Screening crystals of space group C2/m for a target formation energy

Which of 11 crystals of space group C2/m has a formation energy of −0.5746 eV/atom, within 0.1000 eV/atom? The formation energy is calculated with PBEsol in Quantum ESPRESSO 7.5, one candidate at a time. For each candidate, the mean nearest-neighbour distance from earlier calculations is as follows.

```
candidate,mean nearest-neighbour distance (Å)
Sb4Te3Se3,2.8857
Nb4C3N2,2.1273
LaScO3,2.0982
LiTaO3,1.9853
MnFe2Co2,2.4175
Ti5C2N3,2.1051
BaCO3,1.5683
TiMo3C4,2.1383
CrAuO2,2.0039
Sc2Ti2S7,2.3308
Cr3Fe4,2.3830
```

Earlier results for crystals of space group C2/m show that those with a larger mean nearest-neighbour distance mostly have a higher formation energy. This guides the choice here.

The search starts with MnFe2Co2, which gives 0.0556 eV/atom. Too high. Next comes TiMo3C4, with a smaller mean nearest-neighbour distance of 2.1383 Å, giving −0.2473 eV/atom. On a straight line through the last two points, the target lies near a mean nearest-neighbour distance of 1.8366 Å. LiTaO3 (1.9853 Å) is nearest and yields −2.7208 eV/atom. A straight line through the last two results puts the target at a mean nearest-neighbour distance of about 2.1181 Å. Of those left, Nb4C3N2 comes nearest (2.1273 Å) and gives −0.5476 eV/atom. This is the crystal the search was for, and no further candidate is checked.